### Search over share of Si replaced by Ge for a specified volume per atom of Si3Sn (P3m1)

The aim is to find the share of Si replaced by Ge that brings the volume per atom of Si3Sn (P3m1) to 24.113 Å³, within a tolerance of 0.100 Å³. The calculations are carried out with PBEsol in GPAW 26.7.0. No settings other than 0, 33.3, 66.7 and 100 % could be computed in this series.

At 100 %, the result was 25.684 Å³. Because the first run was made at the extreme setting and its result was too high, the search can proceed in one direction only. The run at 66.7 % followed and gave 24.766 Å³.

A straight line through the last two runs reaches the target at about 43 %. The nearest available setting, 33.3 %, gave 24.113 Å³. This result falls within the accepted tolerance around the target of 24.113 Å³. No further setting was tested.